Which of 11 crystals of space group R3m has an effective hole mass of 0.24 mₑ, within 0.03 mₑ? To answer this, the effective hole mass is calculated for one candidate at a time with PBE+D3(BJ) in VASP 6.6.1.

Earlier calculations give the band gap of each candidate, as listed below.

| candidate | band gap (eV) |
|---|---|
| Zr2BrN2Cl | 1.60 |
| Sc2Te2Se | 0.41 |
| Hg2PbI6 | 1.11 |
| BeGeS3 | 0.70 |
| YAgI2F2 | 0.95 |
| LiSbNF | 1.38 |
| Zn2PI | 0.86 |
| Al2PBr | 0.66 |
| In2PBr | 1.15 |
| ScAlTeSe2 | 0.52 |
| Ga2PBr | 1.23 |

For crystals of space group R3m, earlier results indicate that the effective hole mass is mostly larger where the band gap is larger. This trend guides the choice.

The search starts with Zr2BrN2Cl, whose effective hole mass is found to be 0.98 mₑ.

A smaller band gap is needed after this high result, and YAgI2F2, at 0.95 eV, is calculated next, giving 0.68 mₑ.

This is too high, so a crystal with a smaller band gap comes next: ScAlTeSe2, whose band gap is 0.52 eV. It gives 0.40 mₑ.

The value is above the target. Moving to a smaller band gap, the search turns to Sc2Te2Se (0.41 eV), which gives 0.25 mₑ.

That crystal meets the target of 0.24 mₑ, and the search stops here.